This search looks for the share of Ni replaced by Pt that gives MnFeNi5Pd (Amm2) a bulk modulus of 213 GPa ± 1 GPa. The runs are made with MACE-MPA-0 in MACE. Runs are possible only at 40, 60, 80 and 100 %.

The first run is at 100 % and gives 225 GPa. At the extreme setting of the first run, the value is too high. This leaves settings on one side only. The search moves to 60 %. It gives 199 GPa. The linear estimate from the last two runs is about 82 %. The next run uses the nearest available setting, 80 %, and gives 214 GPa. This meets the target of 213 GPa. The search took three runs.